Aim: to find the biaxial strain in the (11-20) plane at which the minimum direct gap of MgHCl (P6_3/mmc) reaches 4.55 eV, within 0.01 eV. Method: B3LYP calculations in Quantum ESPRESSO 7.5. No relaxation was performed at this stage. The structures had already been relaxed with r2SCAN. No setting other than 0, +0.75, +1.5 and +2.25 % can be used in the runs.

Starting at 0 %, the calculation yields 4.72 eV. The first run used an end setting of the range and its result was too high, so only settings on one side remain. The next is +0.75 %, which gives 4.66 eV. On a linear estimate the target lies at about +2.13 %. Of the settings available, +2.25 % is nearest. It gives 4.55 eV. The result agrees with the target of 4.55 eV to within the tolerance, so the search is complete after three runs.